Which of 12 crystals that contain antimony has a longitudinal speed of sound of 3.18 km/s, within 0.05 km/s? To find out, we calculate the longitudinal speed of sound with PET-OMAD-S in UPET 0.3.1, one candidate at a time. Earlier calculations already give the mean nearest-neighbour distance of each candidate, as listed below.

| candidate | structure | mean nearest-neighbour distance (Å) |
|---|---|---|
| InPt4Sb | C2/m | 2.6633 |
| In3CuSb2Se2 | P-4m2 | 2.6288 |
| AlGaSbAs | Pc | 2.5020 |
| Ga2InSb3 | P3m1 | 2.6738 |
| GaIn4Sb5 | R3m | 2.7680 |
| RbSb2 | cubic Laves | 3.4128 |
| AlGa2InSb4 | Cm | 2.6693 |
| Al2Ga5In3Sb10 | Pm | 2.6720 |
| AlSb | zinc blende | 2.6653 |
| TaSbO5 | Cmmm | 1.9050 |
| GaIn4Sb5 | Imm2 | 2.7524 |
| Mg4Ag4Bi3Sb | P-43m | 2.8377 |

The choice is guided by a pattern seen earlier in crystals that contain antimony. Those whose mean nearest-neighbour distance is larger mostly have a lower longitudinal speed of sound.

1. The search begins with GaIn4Sb5 (R3m), giving 3.51 km/s.
2. That is too high, so the next pick has a larger mean nearest-neighbour distance: Mg4Ag4Bi3Sb, at 2.8377 Å. It gives 3.19 km/s.

With this result, the search is over: this is the crystal we wanted, found after two runs.